# Search over strain along [111] under uniaxial stress for a chosen mean nearest-neighbour distance of SiC (zinc blende)

At which strain along [111] under uniaxial stress does the mean nearest-neighbour distance of SiC (zinc blende) come to 1.8935 Å, within 0.0005 Å? This was determined from r2SCAN calculations in GPAW. Calculations can be carried out at 0, +1.5, +3 and +4.5 % only.

The first run, at +3 %, gives 1.8966 Å. The value so far is too high. Since stretching a crystal usually moves its atoms apart, the next run uses 0 %, which gives 1.8902 Å. A linear estimate from the last two runs puts the target at about +1.5 %. The closest setting available, +1.5 %, was used and gives 1.8935 Å. The result is close enough to the target of 1.8935 Å, and three runs were needed in total.

Each of the runs discussed above is collected in the table that follows, ordered as they were run.

| strain (%) | mean nearest-neighbour distance (Å) |
|---|---|
| 3 | 1.8966 |
| 0 | 1.8902 |
| 1.5 | 1.8935 |